Finding the pressure at which BaSrZr2O6 (Fm-3m) reaches a target lattice parameter a

To find the pressure that brings the lattice parameter a of BaSrZr2O6 (Fm-3m) to 8.1600 Å (tolerance 0.0100 Å), we ran a series of rigid-ion Morse calculations in LAMMPS. Only the settings 0, 4, 8 and 16 GPa are accessible in the present set of runs.

The first run, at 0 GPa, gives 8.3560 Å.

At this stage the result was too high. It is known that pressure usually shortens the lattice parameters, so 8 GPa was chosen next, giving 8.2457 Å.

A straight line through the last two runs reaches the target at about 14.2 GPa. The nearest available setting, 16 GPa, gives 8.1549 Å.

This lies within the tolerance, and the search for 8.1600 Å ended after three runs.